For TiSiC2 (P-4m2), the biaxial strain in the (110) plane required to bring the band gap to 0.47 eV, within 0.01 eV, was established by a series of r2SCAN calculations with GPAW. All calculations were performed on geometries previously relaxed with PBEsol. The available settings are restricted to -3, -2, -1 and 0 %.

A first run at 0 % gave 0.55 eV. The first run sat at the edge of the available settings and exceeded the target. The search therefore moved inward to -1 %, where the result was 0.53 eV. As the target had not yet been reached, the setting was moved further to -3 %, where 0.47 eV was obtained. Agreement within the tolerance was thereby reached after three runs, and the search was ended.